### Candidates from crystals that contain scandium for a required linear thermal expansion coefficient at 300 K

Using PBEsol in VASP 6.6.1, calculate the linear thermal expansion coefficient at 300 K of 11 crystals that contain scandium one by one until one comes to 8.7 ×10⁻⁶/K within 0.2 ×10⁻⁶/K. Earlier calculations already give the bulk modulus of every candidate. Listed below.

| candidate | bulk modulus (GPa) |
|---|---|
| YSc3S4 (Pm-3m) | 107.35 |
| Sc3InN4 (Pm-3m) | 203.74 |
| Sc3In (Cu3Au type) | 66.30 |
| ScPd (CsCl type) | 125.02 |
| Sc3ZrN4 (Pm-3m) | 231.50 |
| Sc2AlNi3 (P-3m1) | 133.40 |
| Sc2GaInN4 (R-3m) | 206.25 |
| ScTiN2 (P4/mmm) | 253.07 |
| Sc3PbB (Pm-3m) | 84.87 |
| ScBi (rock salt) | 65.18 |
| Sc2InN3 (I4/mmm) | 199.52 |

Earlier results for crystals that contain scandium show that those with a higher bulk modulus mostly have a smaller linear thermal expansion coefficient at 300 K. Used this to choose the next candidate.

Began with Sc3PbB and got 9.3 ×10⁻⁶/K.

Too high, so next a crystal with a higher bulk modulus: ScPd (bulk modulus 125.02 GPa), which gives 13.2 ×10⁻⁶/K.

Against the rule of thumb, ScPd ends up further from the target. Evidently the bulk modulus alone does not decide it. Continuing the search. Result above target. Next candidate ScTiN2, whose bulk modulus of 253.07 GPa is higher. It gives 7.5 ×10⁻⁶/K.

From a linear estimate the target should lie at a bulk modulus of about 226.11 GPa. The nearest candidate still untried is Sc3ZrN4, at 231.50 GPa, which gives 6.7 ×10⁻⁶/K.

The result for Sc3ZrN4 runs counter to the rule and away from the target, which shows the bulk modulus is not all that matters. The search goes on. Result below target. Next candidate Sc2InN3, whose bulk modulus of 199.52 GPa is lower. It gives 8.7 ×10⁻⁶/K.

This crystal meets the target of 8.7 ×10⁻⁶/K. Search ended after five runs.